### Search over strain along [110] under uniaxial stress for a chosen density of TaAl2Ni (I-4m2)

I looked for the strain along [110] under uniaxial stress that gives TaAl2Ni (I-4m2) a density of 8.592 g/cm³, allowing 0.006 g/cm³ either way. The calculations use LDA in VASP. The available runs cover 0, +1, +2 and +3 % and nothing in between.

Starting at +1 %, I obtain 8.626 g/cm³. At this point the value was too high, and it is known that stretching a crystal usually lowers its density. Following that, I tried +2 %, which gave 8.589 g/cm³. That is within the tolerance, so I ended the search here after two runs.